**Finding a crystal with a chosen formation energy among crystals of space group P6_3/m**

Among 11 crystals of space group P6_3/m, we search for one with a formation energy of 0.2503 eV/atom within 0.0500 eV/atom, calculating each candidate separately with PBE in CP2K 2026.2.

For each candidate, the mean nearest-neighbour distance was already available from earlier calculations:

| candidate | mean nearest-neighbour distance (Å) |
|---|---|
| Hf3Ru2 | 2.6112 |
| Ge3P4 | 2.3768 |
| Si3As4 | 2.4143 |
| Ge3As4 | 2.5173 |
| Si3P4 | 2.2577 |
| Ta3Te4 | 2.8217 |
| Sc3Ru2 | 2.6354 |
| LaI3 | 3.2943 |
| Nb3S4 | 2.4873 |
| V3Te4 | 2.6770 |
| Lu3Ru2 | 2.7767 |

For crystals of space group P6_3/m, earlier results show that a larger mean nearest-neighbour distance mostly goes with a lower formation energy, and the choice of candidates followed this trend.

The first candidate is Sc3Ru2, and its formation energy comes out as -0.2911 eV/atom. The value lies below the target. The next candidate, Ge3P4, has a smaller mean nearest-neighbour distance of 2.3768 Å and gives 0.2381 eV/atom. The search stopped here, since this crystal gives the required value within the tolerance.